### Tuning the distance to the site's neighbours of MgSe (wurtzite) by share of Se replaced by S

We determine the share of Se replaced by S for which the distance to the site's neighbours of MgSe (wurtzite) comes to 2.470 Å, within 0.001 Å, by a sequence of calculations with PBEsol in VASP 6.6.1. At settings other than 0, 2.78, 4.17 and 6.25 %, no runs could be done.

The search begins at 4.17 %, where the result is 2.468 Å. As the value is too low and its dependence on the setting is not yet known, a second calculation is performed at 0 %. It yields 2.571 Å. The runs at 0 % and 4.17 % lie on either side of the target, and 2.78 % is chosen between them. The calculation gives 2.470 Å. Since this value satisfies the tolerance, the search terminates after three runs.

Each of the runs discussed above appears in the table below, in order of execution.

| share replaced (%) | mean distance to neighbours (Å) |
|---|---|
| 4.17 | 2.468 |
| 0 | 2.571 |
| 2.78 | 2.470 |